# Search over pressure for the lattice parameter a of BN (wurtzite)

BN (wurtzite): the pressure that gives a lattice parameter a of 2.5361 Å within 0.0010 Å is sought. Each run uses PBEsol in Quantum ESPRESSO 7.5. Runs are possible only at 0, 2.5, 5, 7.5 and 10 GPa.

The starting run, at 0 GPa, yields 2.5423 Å.

As pressure usually shortens the lattice parameters, a value that is too high calls for a step toward 5 GPa. That run gives 2.5315 Å.

Drawing a line through the last two results gives about 2.9 GPa. At 2.5 GPa the result is 2.5367 Å.

This is within tolerance of the target, so the search ends.

Below is each run from this entry, listed in the order it was made.

```
pressure (GPa)   a (Å)
0               2.5423
5               2.5315
2.5             2.5367
```